This section determines the share of B replaced by Al at which Mg3B2S6 (Pnnm) has a Debye temperature of 433.21 K, within 1.00 K, using PET-MAD-S 1.6 in UPET. For this search, the permitted settings are 25, 50, 75 and 100 % and no others.

The first run, at 75 %, gives 406.15 K. With the value below the target and only one run so far, a second run at 100 % is needed. It yields 405.93 K. As the last step led away from the target, 50 % is tried next, giving 410.98 K. Right direction, not far enough. Going further, to 25 %, gives 433.71 K. This lies within the tolerance, and the search ends here.